Calculations with MACE-MPA-0 in MACE are used to find the share of Sb replaced by As at which GaSb (zinc blende) has a lattice parameter a of 5.869 Å, to within 0.020 Å. Calculations are available for 0, 25, 50, 75 and 100 % only.

A first run at 100 % gives 5.739 Å. The first run was made at the extreme setting and gave a value that is too low, so only settings on one side remain. The next run, at 50 %, gives 5.980 Å. A linear estimate from the last two runs places the target at about 73 %, so the nearest available setting, 75 %, is used. It gives 5.860 Å. The target of 5.869 Å is met within the tolerance, and the search is stopped.